# Screening crystals that contain lanthanum by bulk modulus

The question is which of the 11 crystals that contain lanthanum reaches a bulk modulus of 59.7 GPa within 4.0 GPa. Each candidate gets its own calculation with MACE-MPA-0 in MACE.

The candidates and their formation energies from earlier calculations are listed in the table.

| candidate | formation energy (eV/atom) |
|---|---|
| La2AsO2 (I4/mmm) | -2.79 |
| KLaSn2O6 (P4/mmm) | -2.27 |
| LaZnNiSi (Cmmm) | -0.61 |
| LaP (rock salt) | -1.59 |
| LiLa2ZnTl2 (P-6m2) | -0.35 |
| LaGdCuO4 (I4mm) | -2.79 |
| LaTiSeO2 (P4/mmm) | -2.41 |
| La2Be3As4 (P-6m2) | -0.60 |
| LaTlSe2 (R-3m) | -1.47 |
| La2Al4Ag3Pd3 (Amm2) | -0.62 |
| LaAuSe2 (Pnnm) | -1.29 |

In crystals that contain lanthanum, formation energy and bulk modulus mostly move in opposite directions, according to earlier results. So a higher formation energy points to a lower bulk modulus. This guides the choice.

KLaSn2O6 goes first and gives 147.5 GPa.

This is above the target. A candidate with a higher formation energy is needed, and LiLa2ZnTl2 (-0.35 eV/atom) is chosen. It gives 37.5 GPa.

A straight line through the last two results puts the target at a formation energy of about -0.74 eV/atom. Of the candidates left, La2Al4Ag3Pd3 is closest, at -0.62 eV/atom. It gives 84.1 GPa.

The linear estimate from the last two results is a formation energy of about -0.48 eV/atom. Among the remaining candidates, La2Be3As4 is nearest, with -0.60 eV/atom. The result is 58.2 GPa.

This crystal matches the target. The search ends after four runs.